# Searching crystals with the rock-salt structure for a target density

The question here is which of 13 crystals with the rock-salt structure has a density of 5.835 g/cm³, within 0.200 g/cm³. The density is calculated with r2SCAN in GPAW, one candidate at a time. Before the search, we already know the mean atomic mass of each candidate, as listed below.

| candidate | mean atomic mass (u) |
|---|---|
| RbH | 43.24 |
| TaB | 95.88 |
| CoSi | 43.51 |
| CuCl | 49.50 |
| AlS | 29.52 |
| NbB | 51.86 |
| TiN | 30.94 |
| ScAs | 59.94 |
| NiSb | 90.23 |
| GeSe | 75.80 |
| AlAs | 50.95 |
| KH | 20.05 |
| AlSb | 74.37 |

The choice is guided by what earlier results show for crystals with the rock-salt structure: where the mean atomic mass is higher, the density is mostly higher as well. First we calculate CuCl, which gives 4.991 g/cm³. The value lies below the target. The next candidate, ScAs, has a higher mean atomic mass of 59.94 u and yields 4.845 g/cm³. Contrary to the rule of thumb, ScAs takes us further from the target. The mean atomic mass clearly does not decide everything, and we carry on. Since the value falls short of the target, AlSb was taken next because of its higher mean atomic mass of 74.37 u. The result is 5.253 g/cm³. A straight line through the two latest results meets the target at a mean atomic mass of about 94.95 u, so the next candidate is TaB, at 95.88 u. It yields 13.190 g/cm³. From a linear estimate based on the last two results, the target should lie at a mean atomic mass of roughly 75.95 u. We take GeSe, whose mean atomic mass of 75.80 u is nearest, and get 5.712 g/cm³. This crystal meets the target of 5.835 g/cm³, and the search stops after five runs.